Crystals that contain sulfur: search by band gap

Target: band gap = 1.74 eV ± 0.10 eV. Candidates: 13 crystals that contain sulfur. Method: PBE0@PBE in GPAW, one candidate per run. All calculations use structures previously relaxed with PBEsol. Values of mean atomic mass, already known for all candidates, are as follows.

```
candidate          mean atomic mass (u)
Be2SeS (P-4m2)                    32.26
KLiZnS2 (I-4m2)                   35.11
Zn3BeS4 (P3m1)                    41.67
Au2GeS3 (Fdd2)                    93.79
CdZnS2 (P-4m2)                    60.48
Cd8Te5S3 (P3m1)                  102.09
SnSeS (R3m)                       76.58
InS (Pnnm)                        73.44
Rb2Pt3S4 (Fmmm)                   98.27
Cd5HgTe5S (Cm)                   119.39
GeS2 (I-42d)                      45.58
MgZn6HgS8 (P3m1)                  54.60
Li5AgSO2 (P4/mmm)                 22.96
```

For crystals that contain sulfur, earlier results indicate that the band gap is mostly smaller where the mean atomic mass is higher. The search uses this as a guide. The first candidate is Be2SeS, with a band gap of 4.01 eV. The result exceeds the target. The next candidate has a higher mean atomic mass: Au2GeS3 (93.79 u), giving 1.93 eV. A straight line through the last two results puts the target at a mean atomic mass of about 99.41 u. Of the crystals left, Rb2Pt3S4 comes nearest, with 98.27 u, and gives 3.16 eV. The result for Rb2Pt3S4 runs counter to the expected trend and moves away from the target, which shows that more than the mean atomic mass is involved. Further candidates are calculated. Since the value lies above the target, Cd5HgTe5S is chosen for its higher mean atomic mass of 119.39 u. It yields 1.75 eV. This crystal is the one sought, and the search ends after four runs.